A target volume per atom among crystals of space group P6_3/mmc

Among 12 crystals of space group P6_3/mmc, we look for one with a volume per atom of 19.15 Å³ ± 0.80 Å³. Candidates are calculated one by one with LDA in ABINIT 10.8.3.

The table lists the known mean atomic mass of each candidate.

| candidate | mean atomic mass (u) |
|---|---|
| K2Se | 52.39 |
| AlAgO2 | 41.71 |
| VC | 31.48 |
| BaAgBi | 151.39 |
| BaAgAs | 106.71 |
| K2Te | 68.60 |
| KZnAs | 59.80 |
| K2S | 36.75 |
| KZnP | 45.15 |
| Si | 28.09 |
| BN | 12.41 |
| ScN | 29.48 |

Since earlier results for crystals of space group P6_3/mmc mostly pair a higher mean atomic mass with a larger volume per atom, the search is guided by the mean atomic mass.

1. The search starts with KZnAs, which gives 24.42 Å³.
2. The value exceeds the target, so the choice moves to a lower mean atomic mass. K2S (36.75 u) gives 25.71 Å³.
3. K2S does not follow the guide, as its result moved away from the target. So more than mean atomic mass matters, and the search continues. Since the value is too high, the next candidate has a lower mean atomic mass: BN, with 12.41 u. Result: 8.75 Å³.
4. The last two results give a linear estimate of about 27.34 u for the mean atomic mass. Among the rest, Si (28.09 u) is nearest. It gives 19.60 Å³.

The search is over: this is the crystal sought. Total: four runs.